### Searching crystals of space group C2 for a target band gap

The aim is to find a crystal among 11 crystals of space group C2 whose band gap is 1.572 eV, accurate to 0.100 eV. Candidates are run one at a time with PBEsol in VASP 6.6.1.

We already have the mean nearest-neighbour distances of all the candidates from earlier work:

| candidate | mean nearest-neighbour distance (Å) |
|---|---|
| HfSi3O8 | 1.65 |
| GeSnTe2S2 | 2.39 |
| ZnIn2Te2Se2 | 2.57 |
| AlInHgTe2S2 | 2.45 |
| YScTa2O8 | 1.96 |
| CdGe2SnO7 | 1.82 |
| LaYTaNbO8 | 1.97 |
| Nb6As5P | 2.57 |
| Pb2P2S7 | 2.19 |
| YInSi2O7 | 1.74 |
| SiSe2 | 2.29 |

In earlier work on crystals of space group C2, the band gap has generally been smaller where the mean nearest-neighbour distance is larger, so we pick candidates with that in mind. For GeSnTe2S2, the first candidate, the calculated band gap is 0.400 eV. This is below the target, so we move to a crystal with a smaller mean nearest-neighbour distance, namely Pb2P2S7 (2.19 Å), which gives 1.598 eV. This is the crystal we were looking for, so the search ends here.